Pressure needed for the target effective hole mass of HgI (I4/mmm)

We look for the pressure at which HgI (I4/mmm) has an effective hole mass of 0.40 mₑ, within 0.01 mₑ. All runs use LDA in GPAW 26.7.0. The structures used here had been relaxed with r2SCAN+D3(BJ). Runs are possible only at 0, 1, 2 and 3 GPa.

The first result, at 0 GPa, is 0.45 mₑ. Result of the first run: too high, at the end of the range of settings. The search therefore continues on the one remaining side, with 1 GPa, which gives 0.40 mₑ. That lies within tolerance of the target of 0.40 mₑ. The search ends after two runs.